## Target Young's modulus within crystals that contain oxygen

The question is which of 9 crystals that contain oxygen has a Young's modulus of 156.45 GPa, within 6.00 GPa. The Young's modulus is calculated for one candidate at a time with MACE-MPA-0 in MACE. Earlier calculations give the formation energy of each candidate. The table lists these values.

| candidate | structure | formation energy (eV/atom) |
|---|---|---|
| Mg2ZnCd2O5 | Cm | -1.8587 |
| Mg3Zn2CdO6 | Pm | -2.0714 |
| Sc2BiIO4 | P4/mmm | -2.4628 |
| Mg2ZnCd2CuO6 | Cm | -1.6172 |
| TaSi2SbO8 | I-4m2 | -2.5111 |
| Zr2Sn3O10 | Cmmm | -2.4566 |
| Zn5Cd2O7 | R3m | -1.4109 |
| MgZn4CdO6 | P3m1 | -1.6785 |
| HfTi2NbO8 | Pmmm | -3.1416 |

The choice of candidate follows a rule for crystals that contain oxygen. In earlier results, a higher formation energy mostly came with a lower Young's modulus.

For Sc2BiIO4, the first candidate, the Young's modulus is 76.75 GPa. The target is higher. Hence HfTi2NbO8 is tried, whose formation energy is lower at -3.1416 eV/atom. Its value is 218.45 GPa. This is above the target. The next candidate should have a higher formation energy. The choice is TaSi2SbO8 (-2.5111 eV/atom), which gives 178.25 GPa. The search ends without a match. The results so far and the rule that guided the search place the wanted formation energy between -2.5111 eV/atom and -2.4628 eV/atom. No untried candidate has a formation energy in that range. The closest result was that of TaSi2SbO8, at 178.25 GPa.